This search looked for a crystal among 14 crystals of space group R-3m with a maximum zone-centre phonon frequency without LO shift of 1003.6 cm⁻¹, within 30.0 cm⁻¹. The maximum zone-centre phonon frequency without LO shift was computed one candidate at a time, with PBE in the unnamed plane-wave code. The table below gives the mean atomic mass of every candidate, which was known before the search.

| candidate | mean atomic mass (u) |
|---|---|
| Fe5Ni | 56.32 |
| AlAgO2 | 41.71 |
| MgGa2As2 | 62.72 |
| CdPbTe2 | 143.70 |
| LiHF2 | 11.49 |
| CsS2O6 | 32.56 |
| Na3LiI4 | 72.94 |
| MgGa2Sb2 | 81.45 |
| KYS2 | 48.03 |
| CoCuSi4 | 39.14 |
| Zr3Ta2C5 | 69.56 |
| Si2B13 | 13.11 |
| MgGa2P2 | 45.14 |
| CdPbSe2 | 119.39 |

Earlier results showed a trend for crystals of space group R-3m: those with a higher mean atomic mass mostly had a lower maximum zone-centre phonon frequency without LO shift. This guided which candidate was tried. First, CoCuSi4 was calculated, giving a maximum zone-centre phonon frequency without LO shift of 355.9 cm⁻¹. Since the result was below the target, I moved to a lower mean atomic mass and took LiHF2 (11.49 u). This gave 1544.4 cm⁻¹. The last two results, joined by a straight line, pointed to a mean atomic mass of about 24.07 u. The next candidate was therefore CsS2O6, with 32.56 u, and it gave 732.3 cm⁻¹. A straight line through the last two results put the target at a mean atomic mass of about 25.52 u. Of the remaining candidates, Si2B13 came closest, with 13.11 u, and it gave 999.4 cm⁻¹. Since this was close enough to 1003.6 cm⁻¹, this crystal was the one looked for and the search ended after four runs.